### Locating a target formation energy among crystals of space group P-6m2

Among 13 crystals of space group P-6m2, one with a formation energy of −2.4637 eV/atom, within 0.0700 eV/atom, is sought. Candidates are calculated one at a time with AM05 in SIESTA. The mean nearest-neighbour distance of each candidate, known from earlier calculations, is listed below.

```
candidate  mean nearest-neighbour distance (Å)
In4SeSO4                                2.3351
Li6SeC                                  2.2041
Ag2AuPd                                 2.8121
K6SeC                                   3.1450
ZrHf9                                   3.0985
InCu2Sb                                 2.5910
TaInS2                                  2.5465
TaNbN2                                  2.2115
Ta2NbCN2                                2.2147
Cu2TeSe                                 2.6057
Na6SeC                                  2.6827
ScAlIn2O6                               2.0107
Co3Si2                                  2.2579
```

The choice is guided by earlier results for crystals of space group P-6m2, in which the formation energy is mostly higher where the mean nearest-neighbour distance is larger.

1. The search starts with K6SeC, which gives 0.2277 eV/atom.
2. Since the result lies above the target, the next candidate should have a smaller mean nearest-neighbour distance. The choice is ScAlIn2O6 (2.0107 Å), giving −2.4640 eV/atom.

This is the crystal in question, and no further candidates need be examined.